To find a Debye temperature of 593.69 K within 10.00 K among 10 crystals that contain indium, candidates are calculated one at a time with PET-OMAD-S in UPET 0.3.1. Known values of mean atomic mass for the candidates are given below.

```
candidate    structure  mean atomic mass (u)
Al2In3Sb3P2       Imm2                    83
AlInO3             R3c                    38
Ga2In2Sb3As        R3m                   101
InHO2           Pmn2_1                    37
InMo3S3         P6_3/m                    71
ScInN2          Pna2_1                    47
Ga2In4Sb3P3       P3m1                    88
In2AsP            Imma                    84
AlInBSb3          Imm2                    86
Na2In2SeS3          Cm                    56
```

For crystals that contain indium, earlier results indicate that the Debye temperature is mostly lower where the mean atomic mass is higher. This guides the choice.

1. We start with In2AsP, whose Debye temperature comes out as 262.91 K.
2. A lower mean atomic mass should raise the result, so AlInO3 (38 u) is calculated next, giving 599.10 K.

This is the crystal sought, and the search ends.